### Hf (hcp): finding the shear strain between [0001] and [11-20] that gives a target mean nearest-neighbour distance

We sought the shear strain between [0001] and [11-20] at which the mean nearest-neighbour distance of Hf (hcp) reaches 3.1241 Å, within 0.0030 Å. The mean nearest-neighbour distance was calculated with r2SCAN in the unnamed plane-wave code. Only 0, +1.5, +3 and +4.5 % are available as settings for the runs.

The first run, at +1.5 %, gives 3.1056 Å.

Too low. The next run, at 0 %, shows which way to go: it gives 3.1248 Å.

This is within the tolerance, and the search ends.

An interpolation between the runs places exactly 3.1241 Å at about +0.05 %.